At which biaxial strain in the (010) plane does the density of Ni3IrRu4 (Fmm2) come to 13.338 g/cm³, within 0.020 g/cm³? We answer this with calculations using PBEsol in VASP 6.6.1. The settings available for the runs were -3, -2, -1 and 0 %, and no others.

The first run, at 0 %, gives 12.863 g/cm³. The value so far is too low. Since stretching a crystal usually lowers its density, the next setting should lie on the side that corrects this, so we try -2 %, which gives 13.174 g/cm³. From the last two runs, a linear estimate gives about -3.1 %. We take the nearest available setting, -3 %, and obtain 13.328 g/cm³. The result is within the tolerance, so the search is complete after three runs in total.